Finding the pressure that gives Ti2TaCu3 (P3m1) a chosen density of states near the Fermi level

We look for the pressure that gives Ti2TaCu3 (P3m1) a density of states near the Fermi level of 0.951 states/eV per atom, to within 0.006 states/eV per atom. Each run is a PBE calculation in VASP. The geometry was not relaxed here. That step used PBEsol beforehand. For this search, the available settings are 0, 5, 10 and 15 GPa. Values in between cannot be calculated.

At 0 GPa, the first run gives 1.066 states/eV per atom.

The first run used the setting at one end of the range. Its result was too high. Only settings on one side remain, so 5 GPa comes next. It gives 1.026 states/eV per atom.

Next comes a linear estimate. The last two runs point to about 14.4 GPa. At 15 GPa, the closest setting, the result is 0.948 states/eV per atom.

Close enough. The target of 0.951 states/eV per atom is reached, and the search ends after three runs.